This example asks at which share of Mg replaced by Sn the formation energy of Mg3ZnO4 (Pm-3m) equals -1.27 eV/atom, to within 0.08 eV/atom. We answer it by calculations in VASP 6.6.1 with PBEsol. Calculations are available only at the following settings: 0, 33.3, 66.7 and 100 %.

Our starting point is 33.3 %, which gives -1.75 eV/atom. This is too low, and a single run does not show which way to go. So a second run is made at 0 %. It gives -2.47 eV/atom. From a straight line through the two most recent results, the target lies at about 55 %. So the next run is at 66.7 %, the nearest available setting. It gives -1.25 eV/atom. That is close enough to -1.27 eV/atom, and the search stops after three runs.